### Tuning the median optical transition energy of MgSiAs2 (I-42d) through the biaxial strain in the (100) plane

To find the biaxial strain in the (100) plane at which MgSiAs2 (I-42d) attains a median optical transition energy of 5.184 eV, within 0.005 eV, we performed a series of HSE06 calculations with VASP 6.6.1. Since runs are possible only at -4.5, -3, -1.5 and 0 %, the answer is restricted to these values.

An initial calculation at 0 % yields 5.077 eV. With the first run at the edge of the range giving too low a value, the search could continue in one direction only, and the run at -1.5 % then gave 5.123 eV. Drawing a straight line through the last two points suggests that the target is reached at roughly -3.5 %. At the nearest available setting, -3 %, the calculation yields 5.156 eV. The straight line defined by the last two results crosses the target at approximately -4.3 %, so the next run was made at -4.5 %, the nearest available setting. It yields 5.181 eV. The result is thus within the tolerance, and the search concluded after four runs in total.